The question is at which biaxial strain in the (001) plane the volume per atom of FePt3 (P4/mmm) reaches 15.250 Å³, within 0.020 Å³. I answered it with MACE-MPA-0 calculations in MACE 0.3.16. The calculations can only be done at 0, +1.2, +2.4 and +3.6 %. Any answer has to come from that set.

The first run, at 0 %, gives 14.955 Å³. The current value is too low, and stretching a crystal usually gives it more volume. That makes +2.4 % the sensible next step. It gave 15.248 Å³. That sits within the tolerance of the target, so no further runs are needed. Total: two runs.